Looking for the strain along [0001] under uniaxial stress that gives HfTaVC3 (P-3m1) the wanted volume per atom

Task: tune the strain along [0001] under uniaxial stress until HfTaVC3 (P-3m1) has a volume per atom of 10.864 Å³, within 0.009 Å³. All runs are PBE in GPAW. The available settings are limited to -1.6, -0.8, 0, +0.8 and +1.6 %, and the answer must be sought among these.

Starting point +1.6 %, result 11.045 Å³.

With the value too high and knowing that stretching a crystal usually gives it more volume, we step over to 0 %. That run gives 10.954 Å³.

Going by a linear estimate, about -1.58 %. The nearest setting is -1.6 %, giving 10.863 Å³.

This falls within the tolerance of the target, and the search ends after three runs.